This search aimed to find, among 16 crystals that contain zinc, one whose minimum direct gap came within 0.20 eV of 3.76 eV. Each candidate was calculated in turn with HSE06@PBE using GPAW. Prior to these calculations, r2SCAN had been used to relax the crystal structures. The following table lists the known mean atomic mass of each candidate.

<table>
<tr><th>candidate</th><th>structure</th><th>mean atomic mass (u)</th></tr>
<tr><td>ZnS</td><td>NiAs type</td><td>49</td></tr>
<tr><td>Mg2Zn3O5</td><td>Imm2</td><td>32</td></tr>
<tr><td>Mg2ZnCdTe4</td><td>Cm</td><td>92</td></tr>
<tr><td>Rb4ZnAsP</td><td>R3m</td><td>73</td></tr>
<tr><td>ZnPb3Se2S2</td><td>P3m1</td><td>114</td></tr>
<tr><td>Li6ZnS4</td><td>P6_3mc</td><td>21</td></tr>
<tr><td>K4ZnP2</td><td>R-3m</td><td>41</td></tr>
<tr><td>Zn5Te3Se2</td><td>Cm</td><td>87</td></tr>
<tr><td>HfZnO3</td><td>R3c</td><td>58</td></tr>
<tr><td>ZnAl2GeN4</td><td>Pm</td><td>31</td></tr>
<tr><td>ZnIn2S4</td><td>I-4</td><td>60</td></tr>
<tr><td>MgZnO2</td><td>Pmc2_1</td><td>30</td></tr>
<tr><td>ZnPbTeSe</td><td>P3m1</td><td>120</td></tr>
<tr><td>ZnH2SO5</td><td>P-1</td><td>20</td></tr>
<tr><td>NaZnCO3F</td><td>P-6m2</td><td>24</td></tr>
<tr><td>ZnCdHgSe3</td><td>Cm</td><td>103</td></tr>
</table>

Earlier results for crystals that contain zinc showed that those with a higher mean atomic mass mostly had a smaller minimum direct gap, and this guided the choice of candidates.

The first candidate was ZnIn2S4, whose minimum direct gap came out as 2.56 eV.

The value fell short of the target, and Mg2Zn3O5, whose mean atomic mass of 32 u was lower, was calculated next. It gave 3.23 eV.

Since the result was too low, the next candidate was chosen with a lower mean atomic mass. This was ZnH2SO5 (20 u), which gave 6.55 eV.

A straight line through the last two results gave about 30 u for the mean atomic mass at the target. The candidate left closest to this was MgZnO2, at 30 u, and it gave 3.89 eV.

The search therefore ended with this crystal, which came within the tolerance of the target.